### Search over strain along [111] under uniaxial stress for a wanted density of Cs2SeBr6 (Fm-3m)

The aim of this search is to find the strain along [111] under uniaxial stress at which the density of Cs2SeBr6 (Fm-3m) reaches 4.380 g/cm³, within 0.005 g/cm³. Each setting is checked by a calculation with MACE-MPA-0+D3(BJ) in MACE 0.3.16. Runs are possible only at the following settings: -2.4, -1.2, 0, +1.2 and +2.4 %.

A first calculation at 0 % yields 4.343 g/cm³. The value obtained so far is too low. Because stretching a crystal usually lowers its density, the search moves to -1.2 %, which gives 4.370 g/cm³. Continuing in the same direction, which proved correct but insufficient, the run at -2.4 % yields 4.396 g/cm³. The search ends without a setting that satisfies the tolerance. Its best result comes from -1.2 %, at 4.370 g/cm³. Since the target of 4.380 g/cm³ falls between the values for the adjacent settings -2.4 % and -1.2 %, a linear estimate between them puts the matching setting near -1.7 %.